## Choosing strain along [001] under uniaxial stress to set the uniaxial stress of WMoO6 (Cmm2)

The aim is to find the strain along [001] under uniaxial stress at which WMoO6 (Cmm2) has a uniaxial stress of 2.408 GPa, to within 0.200 GPa. I use r2SCAN in VASP 6.6.1. Available settings: -3, -1.5, +1.5 and +3 %. Calculations at other settings are not possible.

Run one, at +1.5 %: 1.258 GPa. My current result is too low, and more stretching needs more tensile stress. I therefore chose +3 % and obtained 2.300 GPa. This result lies within the tolerance of the target, and I stop after two runs.